### Locating a crystal with a set minimum direct gap among crystals that contain selenium

Among 11 crystals that contain selenium, one with a minimum direct gap of 3.3 eV (tolerance 0.1 eV) is sought. Candidates are calculated one by one using r2SCAN0 in VASP. Relaxation of the structures had been done separately with HSE06. Values of mean atomic mass, available for all candidates, are given in the following table.

<table>
<tr><th>candidate</th><th>mean atomic mass (u)</th></tr>
<tr><td>Li2AlGaSe4 (I-4)</td><td>53</td></tr>
<tr><td>Zn3Hg2Se4S (R3m)</td><td>95</td></tr>
<tr><td>AlGaAg2Se4 (I-4)</td><td>79</td></tr>
<tr><td>GaCuSe2 (I-42d)</td><td>73</td></tr>
<tr><td>AlAgSe2 (I-42d)</td><td>73</td></tr>
<tr><td>AlGaAu2Se4 (I-4)</td><td>101</td></tr>
<tr><td>Zn3Cd2Se4S (R3m)</td><td>77</td></tr>
<tr><td>AlGaCu2Se4 (I-4)</td><td>67</td></tr>
<tr><td>Al4HgAs4Se (R3m)</td><td>69</td></tr>
<tr><td>ZnAl4As4Se (R3m)</td><td>55</td></tr>
<tr><td>GaInCuAgSe4 (I-4)</td><td>84</td></tr>
</table>

The choice of candidates follows a trend seen earlier for crystals that contain selenium. Where the mean atomic mass is higher, the minimum direct gap is mostly smaller.

The first candidate is Al4HgAs4Se. Its minimum direct gap comes out as 2.8 eV.

Since the result is below target, ZnAl4As4Se is chosen for its lower mean atomic mass of 55 u. It gives 3.4 eV.

The search ends here with this crystal. Total: two runs.